# Finding the biaxial strain in the (001) plane that gives Sc5AlN6 (C2/m) the wanted density

At which biaxial strain in the (001) plane does the density of Sc5AlN6 (C2/m) come to 4.32 g/cm³, within 0.01 g/cm³? Calculations with SevenNet-0 in SevenNet answer this. Keep in mind that calculations are possible at -2, -1, 0, +1 and +2 % only.

Starting at +2 %, the result is 4.11 g/cm³.
So far the result is too low, and it is known that stretching a crystal usually lowers its density. The search therefore continues with +1 % and obtains 4.17 g/cm³.
Continuing in the same direction, a run at -1 % yields 4.27 g/cm³.
From a linear estimate based on the last two runs, the target lies near -2.0 %. The closest setting we can use is -2 %, giving 4.32 g/cm³.
That is close enough to 4.32 g/cm³ to lie within the tolerance, so the search stops after four runs.

To summarise, the next table shows all of these runs in the order they were performed.

```
strain (%)	density (g/cm³)
2	4.11
1	4.17
-1	4.27
-2	4.32
```